**Finding the biaxial strain in the (0001) plane at which PdRuSi4 (R-3m) has a given strain normal to the plane**

Find the biaxial strain in the (0001) plane for which the strain normal to the plane of PdRuSi4 (R-3m) equals -1.4 %, within 0.1 %. The calculations use PBE and run in VASP. Only the following settings can be computed: -1, -0.5, +0.5 and +1 %.

Start with -1 %. The calculation returns 1.1 %.

We have a value that is too high. It is known that a crystal that is stretched in a plane usually gets thinner across it. This points to +0.5 % as the next setting. That run gives -0.6 %.

A straight line through the last two runs reaches the target at about +1.21 %. The nearest setting available is +1 %. It gives -1.4 %.

The target of -1.4 % is reached within the tolerance. The search ends after three runs.